The aim of this search is to find the strain along [001] under uniaxial stress at which the volume per atom of NiCu3Ag2Sn2 (Pm) reaches 15.301 Å³, within 0.005 Å³. Each setting is checked by a calculation with PBEsol in SIESTA. Calculations are limited to a fixed set of settings, namely 0, +1, +2 and +3 %.

At 0 %, the starting point, the result is 15.226 Å³. The latest result is too low. The next setting is taken from the side indicated by the fact that stretching a crystal usually gives it more volume, so the search proceeds to +1 %, where the value is 15.266 Å³. Drawing a straight line through the two most recent results puts the target near +1.9 %, so the next run uses the closest available setting, +2 %, and obtains 15.299 Å³. The result is within the tolerance, so the workflow accepts it and stops the search.